Which of 12 crystals of space group P-62m has a shear modulus of 139.49 GPa, within 5.00 GPa? The shear modulus is calculated for one candidate at a time with PET-OMat-S in UPET. From earlier calculations, the mean nearest-neighbour distance of every candidate is already known, as listed below.

| candidate | mean nearest-neighbour distance (Å) |
|---|---|
| NbVCrN3 | 1.944 |
| PdWGe | 2.508 |
| Cu2PdRh3 | 2.666 |
| AlAu5 | 2.858 |
| NbWSi | 2.580 |
| NiRuSi | 2.431 |
| Ni6Si2C | 2.194 |
| Ba2NaLiAs2 | 3.113 |
| TaNbWC3 | 2.132 |
| YMgPt | 2.853 |
| Zr3Co3SiGe2 | 2.541 |
| Hf5TiTe6 | 2.870 |

Among crystals of space group P-62m, a larger mean nearest-neighbour distance has mostly gone with a lower shear modulus in earlier results, and the search uses this as a guide.

First comes Ba2NaLiAs2, whose shear modulus comes out as 14.41 GPa. This is too low, so a crystal with a smaller mean nearest-neighbour distance comes next: TaNbWC3, whose mean nearest-neighbour distance is 2.132 Å. It gives 136.23 GPa. With this crystal found, the search is complete after two runs.